**Choosing among crystals of two elements by their longitudinal speeds of sound**

Problem: find a crystal among 15 crystals of two elements with a longitudinal speed of sound of 5.055 km/s, within 0.200 km/s. Method: calculate the longitudinal speed of sound with MACE-MPA-0 in MACE, candidate by candidate. Earlier calculations give the mean nearest-neighbour distance of each candidate, as listed in the table below.

```
candidate,structure,mean nearest-neighbour distance (Å)
In4Pd,Ccce,2.805
Si5Sn3,R3m,2.460
InSn3,I-42d,3.063
InAg5,P-62m,2.972
Fe7Co,C2/m,2.479
TaW6,C2/m,2.743
NbN,rock salt,2.225
HfCu,CsCl type,2.798
PdIr3,Cu3Au type,2.738
Zn2Pt,antifluorite,2.582
CoPt,C2/m,2.577
Ca3Cd8,Im-3m,3.088
GeSb7,R3m,2.861
Cu5W,P6_322,2.586
Ni2O3,R-3c,1.935
```

Earlier results for crystals of two elements show that those with a larger mean nearest-neighbour distance mostly have a lower longitudinal speed of sound. This guides the choice. We begin with In4Pd. Its longitudinal speed of sound comes out as 2.538 km/s. Since the value is too low, we choose NbN, whose mean nearest-neighbour distance is smaller, at 2.225 Å. Its result is 7.220 km/s. A linear estimate based on the last two results points to a mean nearest-neighbour distance of about 2.493 Å. We take Fe7Co, whose mean nearest-neighbour distance of 2.479 Å is closest among those left, and get 6.629 km/s. To bring the value down, we pick a crystal whose mean nearest-neighbour distance is larger: HfCu, at 2.798 Å. The result is 3.908 km/s. A straight line through the last two results puts the target at a mean nearest-neighbour distance of about 2.664 Å. Among the remaining candidates, PdIr3 comes nearest, with 2.738 Å, and gives 5.238 km/s. This crystal meets the target of 5.055 km/s within the tolerance, so it is the one we wanted.